### Searching crystals that contain oxygen for a chosen minimum direct gap

We search among 15 crystals that contain oxygen for one with a minimum direct gap of 5.55 eV. A difference of 0.10 eV is allowed. Each candidate is calculated in turn with LDA in GPAW. The structures used here come from an earlier relaxation with PBEsol.

The mean atomic mass is already known for every candidate. The table lists it.

| candidate | structure | mean atomic mass (u) |
|---|---|---|
| SiO2 | Fddd | 20 |
| AlGaO3 | R3c | 29 |
| K2CaC2O6 | R-3m | 22 |
| SnSiO4 | P-6m2 | 35 |
| Al3InO6 | Pm | 29 |
| ScGaCu2O4 | P312 | 38 |
| Li2AlGaO4 | Pc | 22 |
| LaLuAl2O6 | Imm2 | 46 |
| TaPb2SbO6 | Amm2 | 81 |
| Bi2SeO2 | I4/mmm | 106 |
| RbYSeO | Pmm2 | 67 |
| Y2SiGeO7 | Cm | 36 |
| CsAlO2 | Fd-3m | 48 |
| TaNb2VO10 | Pm | 41 |
| Si2GePbO8 | C2/m | 39 |

For crystals that contain oxygen, earlier results link mean atomic mass and minimum direct gap. Where the mean atomic mass is higher, the minimum direct gap is mostly smaller. This helps us pick candidates.

The first candidate is K2CaC2O6. Its minimum direct gap comes out as 4.24 eV.

This is too low. So we pick a crystal with a lower mean atomic mass: SiO2, with 20 u. It gives 5.48 eV.

This crystal meets the target of 5.55 eV. The search ends after two runs.